The aim is the pressure at which Sb2Te2S (Cm) has a mean nearest-neighbour distance of 2.7570 Å, to within 0.0004 Å. Calculations use rev-vdW-DF2 in VASP. The choice is limited to 0, 1.5, 3, 4.5 and 6 GPa, since calculations are possible at these settings and at no others.

First, 0 GPa: the run gives 2.7580 Å. It is known that pressure usually brings the atoms closer together. Because the current value is too high, the next run used 3 GPa and obtained 2.7538 Å. The target lies between the results at 0 GPa and 3 GPa, so 1.5 GPa comes next. It gives 2.7571 Å. The target is met at 1.5 GPa, with 2.7571 Å. That took three runs.